Among 11 crystals of two elements, I am looking for one with a bulk modulus of 242 GPa, within 8 GPa. I calculate the bulk modulus one candidate at a time with PBEsol in CP2K.

I start from earlier calculations, which give the volume per atom for every candidate:

| candidate | structure | volume per atom (Å³) |
|---|---|---|
| Ge3N4 | I-43d | 11.64 |
| HgTe | zinc blende | 35.61 |
| LaP | rock salt | 27.07 |
| Ge3N4 | Fd-3m | 10.32 |
| BN | wurtzite | 5.93 |
| LiPb | P4/mmm | 22.68 |
| GeTe | NiAs type | 27.40 |
| CdSe | rock salt | 22.61 |
| Al3Cu | C2/m | 14.95 |
| SiGe | wurtzite | 21.84 |
| CuRu | CsCl type | 12.52 |

Earlier results for crystals of two elements show that those with a larger volume per atom mostly have a lower bulk modulus, and I used this to guide my choice.

1. The first candidate is SiGe, with a bulk modulus of 77 GPa.
2. The value is too low. So the next pick is BN, whose volume per atom is smaller, at 5.93 Å³. It gives 378 GPa.
3. From a linear estimate over the last two runs, the volume per atom should be about 13.12 Å³. The closest remaining candidate is CuRu at 12.52 Å³, which gives 247 GPa.

This crystal is the one that matches the target of 242 GPa, so the search is complete.